At which share of Te replaced by S does the volume per atom of VMo3Te8 (Pm) come to 19.84 Å³, within 0.40 Å³? This is determined with r2SCAN+D3(BJ) in the unnamed plane-wave code. Calculations are available for 0, 37.5, 50, 75 and 100 % only.

The first calculation, at 100 %, results in 17.76 Å³.

The first run was made at the extreme setting and gave a value that is too low, so only settings on one side remain. The next run, at 75 %, gives 19.86 Å³.

This meets the target: at 75 %, 19.86 Å³ is obtained, after two runs in all.